The question for this entry: at which pressure does the lattice parameter a of RbLiMgF4 (P4/mmm) reach 3.834 Å, within 0.007 Å? We answer it with SevenNet-l3i5+D3(BJ) calculations in SevenNet. Calculations can be done at 0, 2, 4 and 8 GPa, and at no other setting.

Our first setting is 0 GPa. It gives 3.920 Å. The value so far is too high. Since pressure usually shortens the lattice parameters, the next setting to try is 4 GPa, which gives 3.838 Å. That meets the target of 3.834 Å within the tolerance, so no further runs are needed.